Which biaxial strain in the (110) plane gives TaAs (I4_1md) a minimum optical phonon frequency of 114.64 cm⁻¹ within 0.70 cm⁻¹? Calculations with PBEsol in VASP answer this. Only -3, -1.5, 0, +1.5 and +3 % can be used as settings for the runs.

Starting from 0 % gives 117.98 cm⁻¹. The value is too high, but a single point gives no direction. At -3 % the result is 128.65 cm⁻¹. A linear estimate from the last two points gives about +0.9 %. The closest setting available, +1.5 %, gives 117.91 cm⁻¹. A straight line through the last two results puts the target near +2.9 %. We run the nearest available setting, +3 %, and get 114.32 cm⁻¹. This meets the target within the tolerance, which ends the search.